### Searching point defects in crystals that contain sulfur for a chosen change in volume per atom

The aim is to find, among 9 point defects in crystals that contain sulfur, one with a change in volume per atom of 0.693 %, within 0.100 %. Candidates are calculated one after another with PBEsol in the unnamed code.

Earlier calculations give the distance to the site's neighbours for each candidate, as listed below.

| candidate | crystal structure | defect | mean distance to neighbours (Å) |
|---|---|---|---|
| Ag2HgSnSe2S2 | C2 | Cl-doped, cell of 32 atoms | 2.9897 |
| ZnAg2SnS4 | Pmn2_1 | Sb-doped, cell of 32 atoms | 2.6834 |
| NbCu3S4 | P-43m | 25% Cl | 2.7503 |
| Cd6Se5S | R3 | In-doped, cell of 24 atoms | 2.6516 |
| Zr2HfSnS2O6 | Fmm2 | Ti-doped, cell of 24 atoms | 1.8849 |
| Zn5TeSe2S2 | Imm2 | P-doped, cell of 30 atoms | 2.2847 |
| Mg2AlAgS4 | I-42m | Fe-doped, cell of 64 atoms | 2.3038 |
| PbS | rock salt | 6.25% Ir | 2.4388 |
| CuInS2 | P-4m2 | As-doped, cell of 32 atoms | 2.4428 |

The search relies on a trend seen in earlier results for point defects in crystals that contain sulfur. Those with a larger distance to the site's neighbours mostly have a larger change in volume per atom. Sb-doped ZnAg2SnS4 is calculated first. The result is 2.261 %. The result is above the target. A crystal with a smaller distance to the site's neighbours is next, Fe-doped Mg2AlAgS4 at 2.3038 Å, and it gives -0.641 %. A straight line through the last two results reaches the target at a distance to the site's neighbours near 2.4783 Å. Next is As-doped CuInS2, closest at 2.4428 Å, which gives 0.762 %. This crystal is the one that was looked for, and the search ends after three runs.